**Setting the volume per atom of MnFe2Co4Ni5 (Pmmm) by way of the pressure**

The aim is to find the pressure at which MnFe2Co4Ni5 (Pmmm) has a volume per atom of 10.350 Å³, to within 0.030 Å³. The runs use PBEsol in VASP. The choice is limited to 0, 4, 8 and 12 GPa. Settings in between can't be run.

Run one is at 0 GPa and yields 10.556 Å³. We are too high at the moment. Since pressure lowers the volume per atom, 8 GPa is the sensible next step. It comes out at 10.174 Å³. Going by a straight line through the last two results, the target should be near 4.3 GPa. At 4 GPa, the nearest setting, we get 10.351 Å³. Close enough to the target of 10.350 Å³. The search ends after three runs.